Among 9 crystals of space group I-4m2, a crystal with a c-axis thermal expansion coefficient at 300 K of 6.63 ×10⁻⁶/K is sought, within a tolerance of 0.10 ×10⁻⁶/K. Each candidate is calculated in turn, with PBEsol in VASP.

Earlier calculations provide the formation energy for every candidate, as given in the following table.

\begin{tabular}{lr}
\hline
candidate & formation energy (eV/atom) \\
\hline
B3SbAs2 & 0.1587 \\
YScP2O8 & -3.0754 \\
B3PN2 & -0.6198 \\
Y2AsPO8 & -2.8127 \\
Lu2VPO8 & -3.0788 \\
B3AsN2 & -0.3106 \\
LuYP2O8 & -3.1310 \\
LuScP2O8 & -3.0550 \\
BaSrCu4O4 & -1.3856 \\
\hline
\end{tabular}

The choice is guided by a trend seen in earlier results for crystals of space group I-4m2: where the formation energy is higher, the c-axis thermal expansion coefficient at 300 K is mostly smaller. For LuScP2O8, the first candidate, the calculation gave 5.79 ×10⁻⁶/K. As the value is too low, the search moved to a lower formation energy, choosing Lu2VPO8 (-3.0788 eV/atom). The calculation gave 6.69 ×10⁻⁶/K. This identifies the crystal in question, and no further candidates were examined.